For BiVO4 (I4_1/amd), the biaxial strain in the (100) plane is sought at which the minimum direct gap equals 2.671 eV to within 0.005 eV. The calculations use PBEsol in SIESTA 5.4.2. The structures used were those relaxed previously with HSE06, a separate method. Runs may be made at -1.6, -0.8, 0, +0.8 and +1.6 %. No other settings are possible.

At 0 %, the first calculation yields 2.700 eV. Too high. With one run only, the direction is unclear, and a second run at -0.8 % is made. It yields 2.671 eV. The target is 2.671 eV, and this result falls within the tolerance. The search ends after two runs.